At which biaxial strain in the (100) plane does the density of Al7GaSb4As4 (Cm) come to 4.28 g/cm³, within 0.01 g/cm³? Calculations with PBEsol in VASP answer this. The data set covers -1.5, 0, +1.5 and +3 % and no intermediate settings.

The search opens with a run at 0 %, which gives 4.19 g/cm³.

So far the result is too low, and stretching a crystal usually lowers its density. This points to −1.5 % as the next setting. It gives 4.28 g/cm³.

That result is close enough to 4.28 g/cm³, and the search stops after two runs.